The task was to find the strain along [100] under uniaxial stress that brought the volume per atom of Ta2Nb2AsP3 (Pmm2) to 16.32 Å³, within 0.01 Å³. Calculations were done with PET-OMat-S in UPET 0.3.1. The search was limited to the settings for which runs were possible, namely -2.4, -1.2, 0, +1.2 and +2.4 %.

We started at -1.2 %, which gave 16.38 Å³. So far the value had been too high. As stretching a crystal usually gives it more volume, the search continued at -2.4 %, where the result was 16.32 Å³. That result lay close enough to the target of 16.32 Å³, so no further runs were made.